The static permittivity of TiO2 (I4_1/amd) as a function of the pressure

At which pressure does the static permittivity of TiO2 (I4_1/amd) come to 45.74, within 0.30? This question is answered here with PBEsol calculations in Quantum ESPRESSO 7.5. Only the settings 0, 2, 4 and 6 GPa were available for the runs.

The search begins at 0 GPa, where the result is 50.40.

Run one used an end setting and came out too high. That leaves settings on one side only. Next is 4 GPa, which gives 45.94. This value is sufficiently close to the target, and so no further runs were needed.